# Biaxial strain in the (001) plane needed for a given volume per atom in NbVO4 (Cmmm)

At what biaxial strain in the (001) plane is the volume per atom of NbVO4 (Cmmm) equal to 10.928 Å³, within 0.009 Å³? PBEsol calculations in GPAW give the answer. The search is limited to -0.5, 0, +0.5 and +1 %, as runs at other settings are not possible.

At 0 % the result is 10.805 Å³.

So far the result is too low. Because stretching a crystal usually gives it more volume, the search moves to +1 %, which gives 10.931 Å³.

The result lies within the tolerance, so no further run is needed.

Between the runs, the target of 10.928 Å³ lies at about +0.976 %.